The target is a volume per atom of 30.29 Å³ for InAs (zinc blende), with a tolerance of 0.30 Å³. The setting varied is the share of As replaced by Sb. Each run uses PBE+D3(BJ) in CP2K 2026.2. Calculations are available only at 0, 25, 50, 75 and 100 %.

The first run is at 100 %. It gives 35.41 Å³. The first run used an extreme setting. Its value was too high. Only settings on one side remain. The next run uses 75 %. It gives 33.71 Å³. A straight line through the last two runs reaches the target at about 25 %. The nearest available setting is 25 %. It gives 30.47 Å³. This value is close enough to the target. The search is complete.